This search examines 9 crystals of space group R3m for an effective hole mass of 0.228 mₑ, with a tolerance of 0.020 mₑ. Each candidate is calculated individually with PBEsol, using VASP. Earlier calculations provide the minimum direct gap for every candidate, as given in the following table.

| candidate | minimum direct gap (eV) |
|---|---|
| CsS3I | 1.4 |
| Zn2BeS3 | 2.8 |
| CdZnS2 | 1.3 |
| Ga3BP4 | 0.7 |
| Zn2Cd5Se6S | 0.6 |
| Al4GaAs5 | 1.2 |
| Al5B2As7 | 0.4 |
| Al5B2N7 | 3.7 |
| Al5B2P7 | 1.1 |

Since earlier results for crystals of space group R3m show a larger effective hole mass mostly where the minimum direct gap is larger, the candidates are chosen with this in view.

The first calculation, for Al5B2P7, gives 0.345 mₑ.

The value is above the target. A smaller minimum direct gap is therefore sought, and Ga3BP4 (0.7 eV) is calculated next, giving 0.230 mₑ.

This result matches the target within the tolerance, so the crystal is the one being looked for. The search required two runs.